Among 14 crystals of two elements, a crystal with a mean nearest-neighbour distance of 2.56 Å, within 0.03 Å, was sought by calculating the mean nearest-neighbour distance of one candidate after another with PW91 in SIESTA. The table below gives the known mean atomic mass of every candidate.

```
candidate    structure  mean atomic mass (u)
TaIr3       Cu3Au type                   189
IrMo              Pmma                   144
AlP        zinc blende                    29
YGa2            P6/mmm                    76
CsK2          P6_3/mmc                    70
Pt2Si            P-62m                   139
Al2Ir           P4/mmm                    82
SiO2                P1                    20
WO3             P6/mmm                    58
ZrSi         rock salt                    60
AlN           wurtzite                    20
TaW5              P2/m                   183
NbO2            rutile                    42
Li9Si4        P6_3/mmc                    13
```

Among crystals of two elements, a higher mean atomic mass has in earlier results mostly gone with a larger mean nearest-neighbour distance, which served as a guide in choosing the next candidate.

1. The initial candidate, IrMo, has a calculated mean nearest-neighbour distance of 2.73 Å.
2. Too high a value calls for a lower mean atomic mass, so Al2Ir, with 82 u, follows and gives 2.58 Å.

Its result meets the target of 2.56 Å within the tolerance, which identifies it as the crystal sought.